This entry searches 11 crystals that contain copper for one with a transverse speed of sound of 1.85 km/s, within 0.04 km/s. Candidates are calculated one by one with EAM in LAMMPS.

The mean atomic mass is known for all candidates and is given here.

| candidate | mean atomic mass (u) |
|---|---|
| CoNiCu2 (Cmmm) | 61.2 |
| Co5NiCu2 (P4/mmm) | 60.1 |
| AlCu2Pt (I-4m2) | 87.3 |
| CoCu2Pt (R3m) | 95.3 |
| CoNi2Cu (Cmmm) | 60.0 |
| NiCu2Ag (R3m) | 73.4 |
| Ni2Cu5 (C2/m) | 62.2 |
| Fe5Cu3 (I4/mmm) | 58.7 |
| Cu2Ag3 (P4/nmm) | 90.1 |
| Co2Cu (CdI2 type) | 60.5 |
| AlCuAg (P3m1) | 66.1 |

For crystals that contain copper, earlier results indicate that the transverse speed of sound is mostly lower where the mean atomic mass is higher. The search uses this to decide which candidate to try.

Run 1 is Cu2Ag3. Its transverse speed of sound comes out as 1.73 km/s. Too low. Next is a crystal with a lower mean atomic mass, AlCu2Pt at 87.3 u. Result: 1.82 km/s. This is the one that was looked for, with the target of 1.85 km/s met.